In this exercise, we search 9 crystals that contain nitrogen for one with a density of 8.2 g/cm³, to within 0.2 g/cm³. Each candidate is calculated separately with PBEsol in VASP.

For every candidate, the mean atomic mass is known in advance. Here are the values:

<table>
<tr><th>candidate</th><th>structure</th><th>mean atomic mass (u)</th></tr>
<tr><td>VWN2</td><td>Amm2</td><td>65.7</td></tr>
<tr><td>TaMo2C2N</td><td>P-3m1</td><td>68.5</td></tr>
<tr><td>ZrHf6TaN8</td><td>Fmm2</td><td>90.9</td></tr>
<tr><td>Sc2GaInN4</td><td>Cm</td><td>41.3</td></tr>
<tr><td>NbN</td><td>P-62m</td><td>53.5</td></tr>
<tr><td>La8Se3N4O3</td><td>Pm</td><td>80.7</td></tr>
<tr><td>In6PN5</td><td>P3m1</td><td>65.8</td></tr>
<tr><td>TaNb2N3</td><td>P-6m2</td><td>68.1</td></tr>
<tr><td>Al3InN4</td><td>P6_3mc</td><td>31.5</td></tr>
</table>

Among crystals that contain nitrogen, earlier results show the density mostly rising with the mean atomic mass: a higher mean atomic mass usually means a higher density. This guides the search. For ZrHf6TaN8, our first candidate, the calculation gives 13.4 g/cm³. That is too high, so the next candidate should have a lower mean atomic mass: VWN2, with 65.7 u. It gives 11.8 g/cm³. We need a lower result, which points to a lower mean atomic mass. NbN, with 53.5 u, gives 7.9 g/cm³. This is where the search stops without a match. Going by the results so far and the rule we used to pick candidates, the crystal we want should have a mean atomic mass between 53.5 u and 65.7 u. None of the untried candidates falls in that window. The closest we got was NbN, with 7.9 g/cm³.